The aim is to find, among 16 films with (11-20) faces, one with a surface energy of 2.43 J/m² within 0.10 J/m². Candidates are calculated one after the other with PBE in the unnamed code.

Values of the mean nearest-neighbour distance for all candidates were available from earlier calculations and are collected below.

| candidate | crystal structure | film | mean nearest-neighbour distance (Å) |
|---|---|---|---|
| AlNi(11-20) | R-3m | 8.2 Å | 2.4546 |
| Ti2AlC(11-20) | P6_3/mmc | 7.7 Å | 2.2239 |
| In2SbP(11-20) | P3m1 | 17.8 Å | 2.6442 |
| Ti2AlN(11-20) | P6_3/mmc | 6.0 Å | 2.1816 |
| CdHgS2(11-20) | R3m | 6.3 Å | 2.5036 |
| AlGa2In2As5(11-20) | R3m | 6.3 Å | 2.5287 |
| HfTi3CN3(11-20) | R3m | 4.6 Å | 2.0688 |
| AuPdSn2(11-20) | P-3m1 | 4.2 Å | 2.7194 |
| CoAgO2(11-20) | P6_3/mmc | 7.2 Å | 1.9312 |
| TaN(11-20) | WC type | 10.3 Å | 2.1723 |
| NaSnP(11-20) | P6_3mc | 7.9 Å | 2.6655 |
| CsKPtBr3Cl3(11-20) | R3m | 15.0 Å | 2.6518 |
| Co3Ge2(11-20) | P-6m2 | 5.9 Å | 2.3820 |
| WSiC2(11-20) | P6_3mc | 6.2 Å | 1.8923 |
| LuGaO3(11-20) | R3c | 5.4 Å | 1.9680 |
| CoNiSi3Ge(11-20) | R3m | 3.9 Å | 2.3112 |

For films with (11-20) faces, earlier results indicate that the surface energy is mostly lower where the mean nearest-neighbour distance is larger. The choice of candidates follows this.

1. A first calculation for Co3Ge2(11-20) gives 1.41 J/m².
2. This lies below the target. With its smaller mean nearest-neighbour distance of 2.0688 Å, HfTi3CN3(11-20) is calculated next and gives 2.95 J/m².
3. A straight line through the last two results puts the target at a mean nearest-neighbour distance of about 2.1746 Å. Of the remaining candidates, TaN(11-20) comes nearest (2.1723 Å) and gives 3.09 J/m².
4. Against the rule of thumb, the value for TaN(11-20) departs from the target. The mean nearest-neighbour distance is therefore only a partial guide, and the search continues. Being above the target, this calls for a larger mean nearest-neighbour distance. Ti2AlC(11-20), at 2.2239 Å, gives 2.44 J/m².

With a result inside the tolerance, this is the crystal sought, found after four runs.